**Finding the biaxial strain in the (001) plane that gives CsTlCl3 (Fm-3m) a chosen mean nearest-neighbour distance**

This section describes a search for the biaxial strain in the (001) plane that brings the mean nearest-neighbour distance of CsTlCl3 (Fm-3m) to 2.8563 Å, within a tolerance of 0.0020 Å. All runs used PBEsol in GPAW. Only the settings -3, -2, -1 and 0 % are accessible in these calculations.

The search begins at -3 %, with a result of 2.8395 Å. Our value is too low. We know that stretching a crystal usually moves its atoms apart, so the next setting to try is -1 %, and it yields 2.8719 Å. The linear estimate based on the last two runs is about -2.0 %. At -2 %, the nearest setting available, the result is 2.8557 Å. With this, the target of 2.8563 Å is met within the tolerance, and the search is finished after three runs.